Among 10 crystals of space group Fm-3m that contain hydrogen, a crystal with an electronic permittivity of 5.443, within 0.100, was sought. Candidates were calculated one after another using PBEsol in VASP.

For each candidate, band gap was available from earlier calculations and is shown here.

| candidate | band gap (eV) |
|---|---|
| Cs2NaAlH6 | 2.10 |
| Na2PtH6 | 3.35 |
| BaCaLi2H6 | 1.73 |
| Ca2OsH6 | 2.62 |
| KB3H3 | 4.88 |
| Cs2PtH6 | 3.77 |
| Rb2PtH6 | 3.92 |
| K2NaAlH6 | 2.26 |
| Zn2FeH6 | 2.03 |
| K2PtH6 | 3.85 |

In earlier results for crystals of space group Fm-3m that contain hydrogen, a lower electronic permittivity was mostly found where the band gap was larger. This trend guided the search.

Starting with K2NaAlH6, the result was 3.359. Being too low, the value called for a crystal with a smaller band gap. BaCaLi2H6, at 1.73 eV, was chosen and gave 5.425. Its result lay close enough to the target of 5.443, so this was the crystal that was looked for.